Using GPAW and PBE+D3(BJ), we search for the biaxial strain in the (001) plane at which MgF2 (rutile) reaches a band gap of 7.007 eV within 0.007 eV. Calculations are available only at the following settings: -1, -0.5, 0, +0.5 and +1 %.

We begin at 0 % and obtain 6.987 eV. The value is too low, but one result does not show the direction. A second run at −1 % gives 7.058 eV.

The linear estimate from the last two runs is about −0.28 %. Taking the nearest setting, −0.5 %, we find 7.023 eV. No setting meets the target of 7.007 eV. Its value falls between the results for −0.5 % and 0 %, which are neighbours, but both miss it. Of the two, −0.5 % comes closest at 7.023 eV, and linear interpolation places the target at about −0.28 %.